**Crystals of space group P3m1: selection by band gap**

The search covers 12 crystals of space group P3m1 and seeks a band gap of 1.78 eV, within 0.10 eV. Each step is one B3PW91 calculation in PySCF. Before these calculations, each structure was relaxed with PBEsol. The mean atomic mass of each candidate is already known:

| candidate | mean atomic mass (u) |
|---|---|
| Al3AsP2 | 36.3 |
| Al2InBi3 | 132.6 |
| Hg2TeSe | 151.9 |
| Sc2AlGaN4 | 30.3 |
| Ba2SbI | 130.8 |
| Al2InSb3 | 89.0 |
| GaInSb2 | 107.0 |
| GaInN2 | 53.1 |
| Zn2TeSe | 84.3 |
| ZnHgSe2 | 106.0 |
| Cd2TeSe | 107.8 |
| Hg2SeS | 128.1 |

Guide: among crystals of space group P3m1, earlier results link a higher mean atomic mass with a smaller band gap in most cases. For Hg2SeS, the first candidate, the band gap is 0.00 eV. To raise the result, the next crystal has a lower mean atomic mass: Al2InSb3, 89.0 u, giving 1.78 eV. The search is over: this is the crystal sought. Total: two runs.